### Working out the biaxial strain in the (0001) plane needed for a given band gap in ZrCdB2O6 (R-3)

We used VASP with PBE to work out which biaxial strain in the (0001) plane gave ZrCdB2O6 (R-3) a band gap of 3.54 eV, allowing 0.02 eV either way. Only the settings -1, 0, +1 and +2 % are admissible for the calculations.

We started at 0 % and got 3.77 eV.

The value so far was too high. One point could not tell us the direction, so a second run at +1 % was needed, and it gave 3.67 eV.

A straight line through the last two runs reached the target at about +2.3 %. The nearest setting available was +2 %, and it gave 3.54 eV.

This was close enough to 3.54 eV, so no further runs were needed.